The aim is to find, among 11 crystals that contain scandium, one whose band gap is 2.54 eV within 0.20 eV. Candidates are done one at a time, with r2SCAN in the unnamed plane-wave code. The table below gives the mean nearest-neighbour distance of each candidate, taken from earlier calculations.

```
candidate   structure  mean nearest-neighbour distance (Å)
LiSc2Co       Heusler                                2.777
GdYSc2O6       Pmn2_1                                2.121
ScAlN2          P-4m2                                1.969
Sc3AlGa2N6         Cm                                1.971
CsScWMoO8        P3m1                                1.914
ScGaAs2          P3m1                                2.508
YScAlGaN4          Cm                                2.007
Sc3AlN4          Cmmm                                2.175
Y2Sc5GaN8      P4/mmm                                2.221
LiScAuSn        F-43m                                2.885
YSc4InN6           Cm                                2.253
```

Among crystals that contain scandium, those with a larger mean nearest-neighbour distance mostly have a smaller band gap. Earlier results show this. The search uses it.

1. The search starts with LiSc2Co, whose band gap is 0.00 eV.
2. The result is below the target, so a crystal with a smaller mean nearest-neighbour distance comes next. This is YSc4InN6, with 2.253 Å. Its result is 1.05 eV.
3. The value is too low. So the next pick is ScAlN2, whose mean nearest-neighbour distance is smaller, at 1.969 Å. It gives 2.55 eV.

This crystal meets the target of 2.54 eV. The search stops here.